Question: at which biaxial strain in the (110) plane does the volume per atom of Rh (fcc) reach 13.91 Å³, within 0.04 Å³? Calculations with PBEsol in Quantum ESPRESSO 7.5 answer it. We can run at -2, -1, 0, +1 and +2 % only.

The first run, at 0 %, gives 13.53 Å³. Stretching a crystal usually gives it more volume. With the current value too low, the next setting is +1 %, which yields 13.73 Å³. From the last two runs, a straight line points to about +1.9 %. Running at the nearest setting, +2 %, gives 13.93 Å³. This meets the target of 13.91 Å³ within tolerance, and no further runs are needed.